Task: find the share of Al replaced by In at which Al2AsN (P3m1) has a lattice parameter c of 6.6515 Å ± 0.0200 Å, using PBE in VASP 6.6.1. The available settings are 0, 25, 50, 75 and 100 %, and no others.

We start at 75 % and obtain 6.6121 Å. The value is too low, and with only one run the direction is open, so a second run is made at 50 %. Result: 6.1872 Å. The result moved in the wrong direction. Going to the other side, at 100 %, gives 6.6597 Å. The result is close enough to 6.6515 Å, and the search ends here. By interpolation, the setting for exactly 6.6515 Å is about 95.7 %.